At which biaxial strain in the (001) plane does the volume per atom of AgAuPt2 (P2/m) reach 15.855 Å³, within 0.020 Å³? We answer this with PBEsol calculations in VASP. Only the settings -1.5, -0.75, 0, +0.75 and +1.5 % can be used.

At 0 %, the first run gives 15.743 Å³.

The last result is too low, and stretching a crystal usually gives it more volume. The next setting is +0.75 %. It yields 15.863 Å³.

The result meets the target of 15.855 Å³ within the tolerance. The search ends after two runs.